Which strain along [001] under uniaxial stress puts the effective hole mass of YAlGa2N4 (I-4) at 2.025 mₑ, within 0.004 mₑ? Calculations with mBJ in VASP settle it. Relaxation was done separately, with r2SCAN. Runs are only available at -1.6, -0.8, 0, +0.8 and +1.6 %.

I started at 0 % and got 1.964 mₑ. That falls short, and the direction isn't clear from one run. At -0.8 % I get 1.937 mₑ.

The last two runs, joined by a straight line, put the target near +1.81 %. The closest available, +1.6 %, gives 2.023 mₑ. That is close enough, so the search stops after three runs.